At which biaxial strain in the (100) plane does the volume per atom of SnSeS (P2_1/m) reach 24.06 Å³, within 0.05 Å³? We answer this with calculations using MACE-MPA-0+D3(BJ) in MACE. Settings in between cannot be run. The allowed settings are -1.6, -0.8, 0, +0.8 and +1.6 %.

We begin with 0 %. This gives 23.83 Å³.

Our value is too low. It is known that stretching a crystal usually gives it more volume. This points to +0.8 % as the next setting. With +0.8 %, the value is 24.08 Å³.

This result matches 24.06 Å³ within the tolerance. So the search is complete.